The task was to find the biaxial strain in its plane at which the mean nearest-neighbour distance of Ta2NiSe5 (single layer) reached 2.4851 Å, within 0.0007 Å. This was determined with PBE calculations in Quantum ESPRESSO. Only the settings 0, +1.5, +3 and +4.5 % were available for runs.

The search started at +3 %, which gave 2.4901 Å. Because stretching a crystal usually moves its atoms apart, and because the value so far was too high, the search continued with +1.5 %. This run gave 2.4854 Å. This was within the tolerance, and the search ended after two runs.